Calculations with PBEsol, performed in VASP, are used to find the pressure at which Na6GeS (P-6m2) has a mean nearest-neighbour distance of 2.79 Å, allowing a deviation of 0.01 Å. Calculations are available only at the settings 0, 1, 2 and 4 GPa.

The initial run is made at 0 GPa and gives 2.93 Å. At this stage the value was too high. It is known that pressure usually brings the atoms closer together. The search therefore turned to 1 GPa, and the result was 2.89 Å. A straight line through the last two runs reaches the target at about 3.5 GPa. The nearest available setting is 4 GPa, which gives 2.80 Å. Since this value is within the tolerance of the target value, no further runs are needed.